In this part we want to find the biaxial strain in the (100) plane at which the density of K3TaNb2O9 (Amm2) reaches 5.201 g/cm³, within 0.020 g/cm³. To answer this we ran calculations with PBEsol in VASP. Only the settings 0, +1.5, +3 and +4.5 % were possible for the runs.

The first run, at 0 %, gives 5.445 g/cm³.

Since stretching a crystal usually lowers its density and our value was too high, it made sense to try +1.5 % next. That run gave 5.324 g/cm³.

A straight line through the last two runs reaches the target at about +3.0 %. The nearest setting we can use is +3 %, and it gives 5.210 g/cm³.

We stopped here, since this result is within the tolerance. In total the search took three runs.